## Finding the share of In replaced by Al that gives YSc2In2N5 (C2/m) a chosen lattice parameter a

For YSc2In2N5 (C2/m), we search for the share of In replaced by Al that gives a lattice parameter a of 5.58 Å within 0.01 Å. The calculations use PBEsol in VASP. Only the settings 0, 25, 50, 75 and 100 % are open to calculation.

The first run, at 75 %, gives 5.42 Å. This lies below the target, and a single run does not show which way to go, so we make a second run at 50 %, which gives 5.51 Å. A straight line through the last two runs reaches the target at about 31 %. The nearest available setting is 25 %, and it gives 5.58 Å. This is close enough to the target of 5.58 Å, which ends the search after three runs.